Which of the crystals of four elements has the wanted effective hole mass

The target was an effective hole mass of 0.669 mₑ, within 0.030 mₑ. The candidates were 10 crystals of four elements. I calculated one at a time, with PBEsol+SOC in GPAW. Before these runs, the structures were relaxed with a different method, PBEsol.

From earlier calculations, the candidates have the following minimum direct gaps.

| candidate | structure | minimum direct gap (eV) |
|---|---|---|
| MgScSe2I | I-4m2 | 1.68 |
| MgCd3Se2S2 | Cmm2 | 1.09 |
| Li3VTe3S | R3m | 1.14 |
| Li3NbTe3S | R3m | 1.88 |
| ZnCd3Se2S2 | Cmm2 | 0.75 |
| AlGa5As2P4 | Cm | 1.31 |
| CaZn2CdO4 | Amm2 | 0.78 |
| Sc2AlInN4 | I-4m2 | 1.51 |
| Al3GaAs2P2 | Pm | 1.15 |
| CsKMgTe2 | P-4m2 | 1.38 |

Among crystals of four elements, a larger minimum direct gap mostly goes with a larger effective hole mass. That guides the choice here.

The first run was for Li3VTe3S. It gave an effective hole mass of 0.795 mₑ. That is too high, so I picked a crystal with a smaller minimum direct gap: CaZn2CdO4, at 0.78 eV. It gave 0.665 mₑ. This one fits, so I stopped here.